## Finding the biaxial strain in the (001) plane that gives ScAs (rock salt) a chosen Drude plasma energy

For ScAs (rock salt), we look for the biaxial strain in the (001) plane that gives a Drude plasma energy of 3.07 eV (within 0.02 eV). Calculations with PBEsol in the unnamed code will tell us. The available settings are -2, -1, 0, +1 and +2 %. No values in between can be computed here.

First try: −2 %. This gives 3.29 eV.
We started at the extreme setting. The value was too high. So we can only move in one direction, and −1 % comes next. It gives 3.22 eV.
A linear estimate from the last two runs puts the target near +1.1 %. We take the closest setting we have, +1 %. The result is 3.04 eV.
The runs at −1 % and +1 % sit on either side of the target. A setting between them is next: 0 %. It gives 3.13 eV.
None of the settings gives a result within the tolerance. The target of 3.07 eV is bracketed by the neighbours 0 % and +1 %. Of these, +1 % comes closest, with 3.04 eV. If we join the two results by a straight line, the target sits at about +0.7 %.

Here is the full list of runs. The order is the order of calculation.

```
strain (%)  Drude plasma energy (eV)
−2                              3.29
−1                              3.22
1                               3.04
0                               3.13
```